# Ta2NbN3 (P-6m2): finding the strain along [1-100] under uniaxial stress that gives the wanted transverse strain

For Ta2NbN3 (P-6m2), which strain along [1-100] under uniaxial stress gives a transverse strain of -0.46 %? A result within 0.04 % counts. We find out with MACE-MPA-0 in MACE. The calculations can be done at -1.6, -0.8, +0.8 and +1.6 %. No other settings are available.

We start at +0.8 %. The result is -0.21 %.

With the value too high, we look to what we know: a crystal that is stretched in one direction usually shrinks across it. This points to +1.6 %, which gives -0.43 %.

Good, that is within the tolerance. No more runs are needed.